The aim is to find the biaxial strain in the (001) plane at which the in-plane stress of GaAlN2 (P-4m2) reaches −2.8 GPa, within 0.5 GPa. Calculations with PBE in Quantum ESPRESSO 7.5 answer this. The calculations are available only at the following settings: -2, -1, +1 and +2 %.

The search begins at −2 %, which gives −5.7 GPa.

The last result was too low. The correction follows from the fact that more stretching needs more tensile stress. The next run was made at −1 %. This gave −2.7 GPa.

This value is within the tolerance. The search ends after two runs.